Among 12 crystals of four elements, which one reaches a mean nearest-neighbour distance of 2.81 Å, within 0.03 Å? We calculate the mean nearest-neighbour distance with LDA in SIESTA, candidate by candidate.

We already know the mean atomic mass of every candidate. It is listed below:

| candidate | mean atomic mass (u) |
|---|---|
| Hf2TiNiSi4 (Pm) | 71.98 |
| Pb4As2Te2S5 (R-3m) | 107.24 |
| CsRb2TaO8 (I-42m) | 51.07 |
| NbW2MoSi8 (P2/m) | 65.10 |
| Ga4SbAsP2 (I-42m) | 67.19 |
| ZrTi3Te3Se5 (P3m1) | 84.37 |
| Ge4SnTe4Se (Cm) | 99.86 |
| Ca4SiI3Br (P-43m) | 72.11 |
| MgPbSeC (R3m) | 80.62 |
| Ni3IrSi3Ge (Pm) | 65.65 |
| LiZr2BiO6 (C2/m) | 49.44 |
| Sc2Al3In3N8 (Cmm2) | 39.21 |

We know something from earlier results. In crystals of four elements, the mean nearest-neighbour distance is mostly larger when the mean atomic mass is higher. The search uses this.

The first candidate is CsRb2TaO8. Its mean nearest-neighbour distance comes out as 1.85 Å.

Below the target, so we move to a higher mean atomic mass. Ge4SnTe4Se (99.86 u) yields 2.80 Å.

This is the crystal we were looking for. Its result matches the target, 2.81 Å.